The aim of this series is to determine at which share of Ga replaced by Al the shear modulus of Ga3BP3N (Amm2) reaches 37 GPa, within 1 GPa. Calculations with MACE-MPA-0 in MACE are used to answer this. The runs are restricted to 0, 33.3, 66.7 and 100 %, and no other settings are available.

The initial run was made at 66.7 % and produced 41 GPa. The value exceeds the target, but from one run it cannot be told which way to go. A second calculation at 0 % was carried out for this reason and yielded 36 GPa. This value agrees with the target of 37 GPa within the tolerance, and the search ends here. Between the runs, an interpolation places the exact value of 37 GPa at about 13.3 %.